Using CP2K at the PBEsol level, we calculate the band gap of 11 crystals that contain tin one at a time until a value of 1.28 eV, within 0.05 eV, is found. The calculations employ structures relaxed in advance with r2SCAN.

For each candidate, the mean atomic mass is available in advance and is shown below.

```
candidate    structure  mean atomic mass (u)
Ti6AlSn          P-6m2                    54
CsSnIBrCl       P4/mmm                    99
SiSn3O8           P2/m                    43
BaZrTiSnO6        P4mm                    49
SiGeSn2O8          I-4                    39
Y2Pt2GeSn        P-4m2                   127
SnCO4             P321                    32
Y4Pt4GeSn3       P-43m                   130
In2AuSn2          C222                   133
CdSnAsP     I2_12_12_1                    84
Cu2WSnO6           R-3                    53
```

The choice of candidates is guided by the observation, from earlier results for crystals that contain tin, that a higher mean atomic mass tends to coincide with a smaller band gap. SiGeSn2O8 is calculated first and gives 1.65 eV. Since the result lies above the target, the next candidate should have a higher mean atomic mass. The choice is Ti6AlSn (54 u), giving 0.00 eV. A linear estimate from the last two results suggests that the target corresponds to a mean atomic mass near 42 u. The nearest remaining candidate is SiSn3O8, with 43 u, which yields 1.27 eV. As this matches the target within the tolerance, the crystal sought has been found and the search terminates.